# Controlling the band gap of TiSiC2 (P-4m2) with the biaxial strain in the (110) plane: a worked exercise

Our target is a band gap of 0.50 eV for TiSiC2 (P-4m2), with a tolerance of 0.01 eV. The quantity to vary is the biaxial strain in the (110) plane. Calculations are done with PBEsol in VASP. The allowed settings are -2.4, -1.6, -0.8 and 0 %, and no others.

At -1.6 %, the calculation gives 0.45 eV. That is too low. A single point does not show the trend. A run at -2.4 % gives 0.50 eV. That is close enough to 0.50 eV. No further run is needed.